## Worked example: the pressure at which KLaSn2O6 (P4/mmm) reaches a given band gap

Here the pressure is varied until the band gap of KLaSn2O6 (P4/mmm) lies within 0.040 eV of 4.271 eV. Every run uses PBE0@PBE and the program GPAW 26.7.0. Before these calculations were made, each structure was relaxed using r2SCAN. It should be borne in mind that the computations are limited to 0, 2.5, 5, 7.5 and 10 GPa.

At 0 GPa the calculation gives 3.866 eV. With the first run made at a limit of the range and its value too low, settings on only one side are left for consideration. 5 GPa is selected next. The result is 4.251 eV. This lies within the tolerance, so we are finished after two runs.